**Which biaxial strain in the (001) plane gives CO2 (C2) the density we want?**

At which biaxial strain in the (001) plane does the density of CO2 (C2) reach 2.872 g/cm³, to within 0.008 g/cm³? Calculations with PET-MAD-S 1.6+D3(BJ) in UPET 0.3.1 can answer that. Here the choice is restricted: a run can be set up at -4.5, -3, -1.5 and 0 %, but nowhere else.

Starting at 0 %, the calculation gives 2.701 g/cm³. The result so far is too low, and physics points the way: stretching a crystal usually lowers its density. Moving accordingly to -1.5 % gives 2.755 g/cm³.

By a linear estimate from the last two runs, the target lies near -4.8 %. The run at -4.5 %, the nearest setting available, gives 2.868 g/cm³. With that, the target of 2.872 g/cm³ is met within the tolerance after three runs.